# A screen of crystals that contain niobium for a desired formation energy

The question addressed here is which of 10 crystals that contain niobium has a formation energy of -0.63 eV/atom, within 0.10 eV/atom. The formation energy is calculated with RPBE in SIESTA for one candidate at a time.

The table below lists the candidates together with their mean atomic mass, which is already known.

| candidate | mean atomic mass (u) |
|---|---|
| NbIrRu2 (Heusler) | 122 |
| K2TaNbO6 (P4/mmm) | 45 |
| Li2TaNbO6 (R3) | 38 |
| TiNbMo (I4mm) | 79 |
| NbP (P6_3/mmc) | 62 |
| NbWMo2 (Imm2) | 117 |
| Nb2Ru3 (R-3m) | 98 |
| Nb7Ni6 (R-3m) | 77 |
| Nb7Cu6 (R-3m) | 79 |
| NbWMo (I4mm) | 124 |

The choice of candidates is guided by earlier results for crystals that contain niobium, in which the formation energy is mostly higher where the mean atomic mass is higher. Starting with NbWMo, the calculation gives a formation energy of -0.09 eV/atom. The result lies above the target, so the next candidate should have a lower mean atomic mass. This is NbWMo2, whose mean atomic mass is 117 u, and it yields -0.08 eV/atom. This result for NbWMo2 departs from the expected trend and moves away from the target, a sign that other factors besides the mean atomic mass play a part. The search is therefore continued. Because the value exceeds the target, TiNbMo is tried next, since its mean atomic mass of 79 u is lower. It returns -0.06 eV/atom. With TiNbMo, the result moves away from the target rather than towards it, indicating that the mean atomic mass is not the whole story. The search continues with the remaining candidates. With the value too high, the next choice is NbP, which has a lower mean atomic mass of 62 u and gives -0.58 eV/atom. This time the result, -0.58 eV/atom for NbP, meets the target, and four runs were needed in all.